The question here is which biaxial strain in the (001) plane brings the volume per atom of LaYAl2O6 (I-42m) to 10.402 Å³, within 0.020 Å³. I ran PBE in GPAW 26.7.0 to find it. The available runs cover -3, -2, -1 and 0 % and nothing in between.

I start at 0 % and get 10.799 Å³. With the value too high, I used what is known from physics: stretching a crystal usually gives it more volume. That pointed me to −1 %, and the run gave 10.665 Å³. Drawing a straight line through the last two results puts the target at about −3.0 %. At −3 %, the nearest setting I can use, the result is 10.408 Å³. This lies close enough to the target of 10.402 Å³, and I stopped after three runs.